**Screening crystals of space group I-42d for a target static permittivity**

Sought is the one among 16 crystals of space group I-42d whose static permittivity equals 8.4 within 0.3. Each candidate is calculated in turn with r2SCAN using the unnamed plane-wave code.

Listed below is the band gap for each candidate, as found in earlier calculations.

| candidate | band gap (eV) |
|---|---|
| MgSiP2 | 1.617 |
| AlCuSe2 | 1.500 |
| SnS2 | 2.345 |
| AlCuTe2 | 1.652 |
| CdSiP2 | 1.604 |
| ZnSiAs2 | 1.430 |
| Si2PbN4 | 1.314 |
| Ge2SnN4 | 1.496 |
| Mg2SeS | 3.635 |
| LiBS2 | 2.822 |
| LiInSe2 | 2.120 |
| LiAlO2 | 5.907 |
| MgSiAs2 | 1.526 |
| LiGaSe2 | 2.703 |
| Ga2SiS | 1.704 |
| NaGaS2 | 3.280 |

Among crystals of space group I-42d, a larger band gap has mostly gone with a lower static permittivity in earlier results, and the search uses this as a guide.

Starting with Ga2SiS, the calculation gives 13.9. For Mg2SeS, chosen for its larger band gap of 3.635 eV after a result that was too high, the calculation gives 6.5. The last two results, joined by a straight line, point to a band gap of about 3.139 eV. Taking NaGaS2 (3.280 eV), the closest remaining, gives 7.9. Linear estimate from the last two results: a band gap of about 3.153 eV. Nearest among those left is LiBS2 with 2.822 eV. Its result is 7.5. Against the rule of thumb, LiBS2 moved the result away from the target. Clearly the band gap is not the only factor, and the search goes on. With the value below the target, LiGaSe2 is tried next for its smaller band gap of 2.703 eV. The result is 8.0. With the value below the target, SnS2 is tried next for its smaller band gap of 2.345 eV. The result is 8.5. That is close enough to 8.4, so the search stops after six runs.